**Selection from films that contain ruthenium by surface energy**

Calculations with PBE in the unnamed code were performed for one candidate at a time, to identify which of 13 films that contain ruthenium has a surface energy of 1.105 J/m² within 0.070 J/m². The mean nearest-neighbour distance of each candidate, taken from earlier calculations, is listed below.

| candidate | crystal structure | film | mean nearest-neighbour distance (Å) |
|---|---|---|---|
| Al5NiPt2Ru2(110) | P4mm | 4.4 Å | 2.54 |
| NiRu5(100) | Pmn2_1 | 4.1 Å | 2.46 |
| TiNbAl2Ru4(10-10) | R-3m | 6.3 Å | 2.52 |
| Fe2NiRu(110) | P4/mmm | 4.2 Å | 2.45 |
| Al4CuRu(100) | P4/nmm | 4.1 Å | 2.44 |
| TiRuO4(010) | Cmmm | 13.3 Å | 1.92 |
| Ru3Mo(0001) | P6_3/mmc | 6.4 Å | 2.61 |
| Zr3VRu3Si2(10-10) | P-62m | 22.9 Å | 2.60 |
| CoNiRuGe6(11-20) | P3m1 | 4.1 Å | 2.41 |
| Ru2SbP(100) | Pmn2_1 | 9.4 Å | 2.40 |
| NiRuSiSn(100) | Pmn2_1 | 3.7 Å | 2.37 |
| Al2GaPtRu2(100) | Cmmm | 8.5 Å | 2.59 |
| Al6CoNi3Ru2(010) | Cmmm | 6.2 Å | 2.48 |

Among films that contain ruthenium, a larger mean nearest-neighbour distance has mostly gone with a higher surface energy in earlier results, and the selection was made accordingly.

The search starts with Al2GaPtRu2(100), which gives 1.929 J/m². Since the value exceeds the target, Ru2SbP(100) was taken next because of its smaller mean nearest-neighbour distance of 2.40 Å. The result is 1.153 J/m². The result matches the target of 1.105 J/m² within the tolerance, so this is the crystal sought.